### The share of Cu replaced by Mn at which CuO (P4_2/mmc) reaches a given net spin moment per atom

The runs below search for the share of Cu replaced by Mn that gives CuO (P4_2/mmc) a net spin moment per atom of 0.815 μB, allowing 0.070 μB either way. They were done with rMS-RPBEl in VASP. Structural relaxation was done beforehand with r2SCAN, and the values here were calculated on those structures. The settings covered by the runs are 25, 50, 75 and 100 %. No other settings can be checked with this data.

The first run, at 25 %, gives 0.651 μB. The first run used a setting at one end of the available range, and its value came out too low. Only settings on one side of it remain, so the next run uses 50 %. It gives 1.000 μB. The search stops here without a setting that fits. The neighbouring settings 25 % and 50 % give results on both sides of 0.815 μB, but both are outside the tolerance. The closer of the two is 25 %, with 0.651 μB. A straight line between them suggests about 37 % as the point where the target would be met.